We look for a crystal among 9 crystals that contain bismuth whose Fermi velocity is 13.9 ×10⁵ m/s, within 0.4 ×10⁵ m/s. The Fermi velocity is calculated with AM05, using SIESTA, for one candidate after the other.

The mean nearest-neighbour distance of each candidate is known from earlier calculations and is listed below.

```
candidate,structure,mean nearest-neighbour distance (Å)
CoBi,NiAs type,2.64
LiBi,P4/mmm,3.16
BiSb,rock salt,3.17
Zn3Bi,I4/mmm,2.97
CuBiSe2,R3m,2.57
MnBi,NiAs type,2.82
SnPbBiP,R3m,2.79
NiBi,NiAs type,2.64
InAgBi2,Immm,2.97
```

Among crystals that contain bismuth, earlier results suggest that the Fermi velocity is mostly higher when the mean nearest-neighbour distance is larger. The search makes use of this trend. For NiBi, the first candidate, the calculated Fermi velocity is 5.8 ×10⁵ m/s. Too low. The next choice is LiBi, with a larger mean nearest-neighbour distance of 3.16 Å, and it yields 13.7 ×10⁵ m/s. This crystal is the one we were looking for, so the search ends after two runs.